# Target volume per atom of ZnS (P6_3mc): search over the strain along [11-20] under uniaxial stress

The volume per atom of ZnS (P6_3mc) is to be brought to 20.077 Å³, within 0.030 Å³, by choosing the strain along [11-20] under uniaxial stress. Calculations use SevenNet-l3i5 in SevenNet. Only the settings -3, -1.5, 0, +1.5 and +3 % are available for calculation.

Run 1 is at 0 % and gives 20.250 Å³. The last result was too high. The relevant physical fact is that stretching a crystal usually gives it more volume. Accordingly, -1.5 % was chosen next. This run gave 20.128 Å³. The direction was right, but the step was short. At -3 %, further on, the result is 19.997 Å³. No available setting meets the target of 20.077 Å³ within the tolerance. The target falls between the results for -3 % and -1.5 %, which are adjacent settings. Of these two, -1.5 % comes closest, with 20.128 Å³. Linear interpolation places the target at about -2.1 %.